We determine the pressure at which the lattice parameter a of Al2B4PN5 (Cm) reaches 14.6264 Å within 0.0010 Å, using rVV10 calculations in the unnamed plane-wave code. Calculations are available only at the following settings: 0, 0.5, 1 and 1.5 GPa.

The first setting, 0 GPa, yields 14.6420 Å. The result so far is too high. Given that pressure usually shortens the lattice parameters, 0.5 GPa is chosen next and yields 14.6348 Å. A linear fit to the two most recent results places the target near 1.08 GPa. At 1 GPa, the nearest setting available, the result is 14.6271 Å. As this is within tolerance of the target value, no further runs are needed.